This section asks which of 10 films that contain cadmium reaches an ionisation energy of 6.01 eV, to within 0.04 eV. Candidates are calculated one by one with PBE+D3(BJ) in SIESTA 5.4.2. For each candidate, the band gap is available from earlier calculations. The table that follows gives these values.

```
candidate          crystal structure                    film  band gap (eV)
HgCdTe2(11-20)                   R3m                   6.9 Å           1.34
MgCdSeS(11-20)                  P3m1                   4.2 Å           2.90
ZnCdO2(11-20)                    R3m                   6.7 Å           1.05
Zn2Cd2TeS3(11-20)                  –  8 Å, Te at the surface           2.38
CdHgS2(11-20)                   P3m1                   4.2 Å           2.19
CdSe(11-20)                 wurtzite                   8.6 Å           1.71
ZnCdTe2(11-20)                   R3m                   9.0 Å           1.78
CdS(10-10)                  wurtzite                  10.7 Å           1.65
Cd2SeS(11-20)                   P3m1                   8.6 Å           1.87
CdZnS2(11-20)                    R3m                   4.0 Å           2.62
```

Earlier results for films that contain cadmium show that those with a larger band gap mostly have a higher ionisation energy. This guides the choice of candidates. MgCdSeS(11-20) is calculated first. The result is 6.26 eV. The result is above the target. The next candidate, CdZnS2(11-20), has a smaller band gap of 2.62 eV and gives 6.16 eV. A straight line through the last two results puts the target at a band gap of about 2.20 eV. Of the crystals left, CdHgS2(11-20) comes nearest (2.19 eV) and gives 6.03 eV. The target was 6.01 eV, and this result lies within the tolerance. This crystal is therefore the one that was sought.